The question here is at which share of Zr replaced by Hf the density of ZrPI (P3m1) reaches 5.71 g/cm³, within 0.09 g/cm³. We answer it with calculations using PBE+D3(BJ) in the unnamed plane-wave code. Results can be looked up for the settings 0, 25, 50, 75 and 100 %, but not for any intermediate setting.

A first calculation at 100 % yields 7.12 g/cm³. With the first run at the edge of the range and its value too high, there is just one direction left. We continue with 75 % and obtain 6.65 g/cm³.

A straight line through the two latest points meets the target at roughly 25 %, so the next run is at the nearest available setting, 25 %. It yields 5.71 g/cm³. With this result the target of 5.71 g/cm³ is met, and the search ends.